Selecting films with (110) faces by ionisation energy

Calculations with HSE06 in the unnamed code, done one candidate at a time, are used to find which of 10 films with (110) faces has an ionisation energy of 8.5 eV within 0.2 eV. All structures were first relaxed with r2SCAN. Each candidate's band gap, taken from earlier calculations, is shown in the following table.

```
candidate	crystal structure	film	band gap (eV)
BeSnSb2(110)	I-42d	14.9 Å	0.4
AlN(110)	zinc blende	18.6 Å	4.0
Hf2InPt2Sb(110)	I-42d	4.5 Å	0.3
ZrTiO4(110)	C2/m	11.0 Å	4.9
Mg2Ge(110)	antifluorite	13.5 Å	0.8
LuVO4(110)	I4_1/amd	10.0 Å	4.2
HfO2(110)	P4_2/mnm	13.8 Å	5.4
Ba2FeBiO6(110)	Fm-3m	5.8 Å	2.3
Ti2GaPt2Sb(110)	I-42d	10.7 Å	0.2
TaCrO4(110)	I4_1md	9.3 Å	3.6
```

Within films with (110) faces, earlier results link a larger band gap to a higher ionisation energy in most cases, which guides the choice of candidates. A first calculation, for Ba2FeBiO6(110), yields 6.4 eV. With the result too low, ZrTiO4(110) is chosen for its larger band gap of 4.9 eV. It returns 8.1 eV. Since the result falls short of the target, HfO2(110) follows, its band gap being larger at 5.4 eV. The result is 8.4 eV. That value meets the target of 8.5 eV, so this crystal is the one looked for.